Here's the question: at which biaxial strain in the (001) plane does the density of Nb2SiC (P4/mmm) reach 6.395 g/cm³, to within 0.020 g/cm³? We answer it with PBE calculations in VASP. Here the choice is fixed in advance: a run is possible at -2, -1, 0, +1 and +2 % and at no other setting.

Starting with 0 %, the result is 6.616 g/cm³.
We are too high at this point. The physics helps here: stretching a crystal usually lowers its density. So we move to +1 %, and that gives 6.508 g/cm³.
A straight line through the last two runs hits the target at about +2.0 %. The nearest available setting is +2 %, and there we get 6.402 g/cm³.
Here the result is inside the tolerance, and the search is done after three runs.